Calculations with SevenNet-0 in SevenNet 0.13.0 are used to find the pressure at which SrCaRu2O6 (I-42m) has a volume per atom of 11.627 Å³. A deviation of up to 0.030 Å³ is accepted. A run can be set up at 0, 2.5, 5 and 7.5 GPa, but not at any other setting.

A first run at 0 GPa gives 12.182 Å³.
The current result is too high, and pressure lowers the volume per atom. The search therefore continues with 5 GPa, which gives 11.810 Å³.
A straight line through the last two points crosses the target at about 7.5 GPa. Of the available settings, 7.5 GPa is nearest. It gives 11.644 Å³.
This is within the tolerance. The search is complete.